### Finding the biaxial strain in the (001) plane that gives MgO (Pm-3n) a set minimum direct gap

The biaxial strain in the (001) plane is sought at which the minimum direct gap of MgO (Pm-3n) comes to 2.72 eV (tolerance 0.01 eV). Method: LDA (VWN) in FLEUR. The crystal structures were relaxed beforehand with PBE. Only the settings -3, -2, -1 and 0 % are available for runs.

At 0 %: 2.75 eV. With the extreme setting the value is too high, which leaves settings on one side only. -1 % comes next and gives 2.72 eV. This is within the tolerance of the target, so the search ends.